# Finding the right strain along [100] under uniaxial stress for the density of HfTeSe (P2/m)

This search looks for the strain along [100] under uniaxial stress that gives HfTeSe (P2/m) a density of 8.027 g/cm³, within 0.020 g/cm³. Each run is a calculation with MACE-MPA-0+D3(BJ) in MACE 0.3.16. The calculations could be run only at -2.4, -1.2, 0, +1.2 and +2.4 %.

We start at 0 %. The result is 7.903 g/cm³.

The result is too low. Basic physics says that stretching a crystal usually lowers its density. This makes −1.2 % the sensible next setting. It returns 7.982 g/cm³.

By a linear estimate, the target lies near −1.9 %. The next run uses the closest setting, −2.4 %. It returns 8.059 g/cm³.

The search stops here with no setting that fits. Neighbouring settings −2.4 % and −1.2 % give results on either side of 8.027 g/cm³. Neither is within the tolerance. Setting −2.4 % comes closest, with 8.059 g/cm³. Linear interpolation puts the target at around −1.9 %.